Calculations with G0W0@PBE, performed in VASP, are used to find the biaxial strain in the (001) plane at which ZnSe (zinc blende) has a minimum direct gap of 2.27 eV, allowing a deviation of 0.01 eV. All structures had first been relaxed using PBEsol, and these calculations start from the relaxed geometries. Calculations are available only at the settings -2, -1, 0, +1 and +2 %.

Starting at 0 %, the calculation produces 2.36 eV. This is too high. A single run does not show which way the setting should move, so a second run is made at -2 %. It gives 2.38 eV. Since the previous step led away from the target, the next setting, +1 %, lies on the opposite side. The result is 2.27 eV. Since this value is within the tolerance of the target value, no further runs are needed.